We look for the pressure that brings the density of AlIr (CsCl type) to 13.754 g/cm³, allowing a deviation of 0.020 g/cm³. Each run uses PBEsol in GPAW. Calculations can only be carried out at the following settings: 0, 1.5, 3 and 6 GPa.

A first run is made at 0 GPa, and it gives 13.580 g/cm³.

The value so far is too low. Since pressure raises the density, the next setting to try is 3 GPa, which gives 13.742 g/cm³. The search is therefore complete after two runs, with the result within the tolerance.